The target is a volume per atom of 11.872 Å³ for Cu3Pd (Cu3Au type), within 0.010 Å³. The corresponding biaxial strain in the (001) plane is located by a sequence of LDA calculations in GPAW 26.7.0. Within the present scheme, calculations are possible exclusively at -2, -1, 0, +1 and +2 %.

The first run, at -2 %, gives 11.653 Å³. The current value is too low. It is known that stretching a crystal usually gives it more volume. The search therefore moves to 0 %, which yields 11.809 Å³.

Linear estimation from the last two results places the target near +0.8 %. The closest setting available is +1 %, where the value is 11.875 Å³. The target, 11.872 Å³, is thus reached within the tolerance after three runs.